## The electron affinity across films that contain germanium: a search for one value

Our goal is an electron affinity of 4.036 eV, within 0.040 eV, among 14 films that contain germanium. We compute the electron affinity of one candidate after another with PBE in Quantum ESPRESSO 7.5. Previous calculations supply the mean nearest-neighbour distance for all candidates, which the table shows.

| candidate | crystal structure | film | mean nearest-neighbour distance (Å) |
|---|---|---|---|
| ZrGeTe4(110) | Cmc2_1 | 11.5 Å | 2.75 |
| GeSn4Te4Se(11-20) | R3m | 6.6 Å | 2.80 |
| ZnGeN2(11-20) | R3m | 8.1 Å | 1.86 |
| GeO2(0001) | P3_121 | 9.6 Å | 1.76 |
| HgGeAsN(11-20) | P3m1 | 7.7 Å | 2.06 |
| Si2GeC(11-20) | P3m1 | 8.7 Å | 2.07 |
| GePbO4(010) | Cmmm | 6.9 Å | 1.99 |
| SnGeSiC(11-20) | R3m | 7.5 Å | 2.06 |
| Al4GeO8(001) | C2/m | 22.8 Å | 1.81 |
| BeGeAsP(11-20) | R3m | 9.5 Å | 2.23 |
| ScAuGe(11-20) | P6_3mc | 8.7 Å | 2.63 |
| Sc2GeTe3Se(010) | Imm2 | 8.8 Å | 2.72 |
| CaAl2Ge2(10-11) | P-3m1 | 6.5 Å | 2.60 |
| SiGeN2O(010) | Cc | 11.4 Å | 1.70 |

For films that contain germanium, earlier results link a larger mean nearest-neighbour distance to a smaller electron affinity in most cases. We let this steer the search.

We begin the search with ZnGeN2(11-20) and obtain 5.068 eV.

That is too high, so we turn to a crystal with a larger mean nearest-neighbour distance: BeGeAsP(11-20), with 2.23 Å. It gives 4.931 eV.

We need a lower value, so we choose ScAuGe(11-20), with a larger mean nearest-neighbour distance of 2.63 Å. Its result is 4.040 eV.

This is the crystal we are looking for, so the search stops here.